At which biaxial strain in its plane does Zr3Hf2S10 (single layer) reach a mean nearest-neighbour distance of 2.565 Å, within 0.002 Å? This is answered with PET-MAD-S 1.6 calculations in UPET. Only the settings -2.4, -1.2, 0, +1.2 and +2.4 % are available for calculation.

A first calculation at 0 % gives 2.556 Å.
The search has so far given a value that is too low. We used the fact that stretching a crystal usually moves its atoms apart to choose the next setting. That setting is +1.2 %. The result is 2.566 Å.
The target is met within the tolerance. The search ends with this run.
Exactly 2.565 Å corresponds to about +1.08 % when interpolated between the runs.